## Finding the share of Cu replaced by Pt that gives Cu4Ag3 (I4/mmm) its target mean nearest-neighbour distance

The question for Cu4Ag3 (I4/mmm) is at which share of Cu replaced by Pt its mean nearest-neighbour distance reaches 2.65 Å, within 0.01 Å. We are answering it with PBEsol calculations in VASP 6.6.1. For now, the set of settings we can run is limited to 0, 25, 50, 87.5 and 100 %.

At 100 %, the starting point, the result is 2.77 Å.
A value that is too high from the very end of the range narrows things down to one side. Our next run therefore used 87.5 %, and it returned 2.74 Å.
Drawing a straight line through the last two results puts the target near 50 %. We ran the closest available setting, 50 %, and got 2.65 Å.
With that inside the tolerance, we can stop. The search used three runs altogether.